The task is to find the share of W replaced by Ag at which W (bcc) has a volume per atom of 16.75 Å³, within 0.05 Å³. The runs use PBEsol in Quantum ESPRESSO. The calculations can be done at 0, 25, 50, 75 and 100 % and at no other setting.

The search begins at 25 %, with a result of 15.93 Å³.

Too low. A single run cannot tell which way to go. The next run is at 50 %: 16.03 Å³.

Not far enough yet. Continuing in the same direction, the run at 75 % gives 16.24 Å³.

The step was in the right direction. It was too small. At 100 % the value is 16.74 Å³.

The tolerance is met. The search stops here.